We want to find the biaxial strain in its plane at which W2SeS3 (single layer) has a minimum direct gap of 1.62 eV, allowing a tolerance of 0.02 eV. The calculations use PW91 in FLEUR. Structural relaxation had been done separately, with PBE, prior to the calculations reported here. Only the settings 0, +1, +2 and +4 % were available for the runs.

A first calculation at 0 % gives a value of 1.73 eV. With the first run at the extreme setting and its value too high, there is no room to move outward. The search proceeds with +2 % and obtains 1.50 eV. Based on a linear estimate through the last two runs, the target should lie at about +1.0 %. At +1 %, the nearest available setting, the result is 1.61 eV. The result is close enough to the target of 1.62 eV, and the search stops after three runs.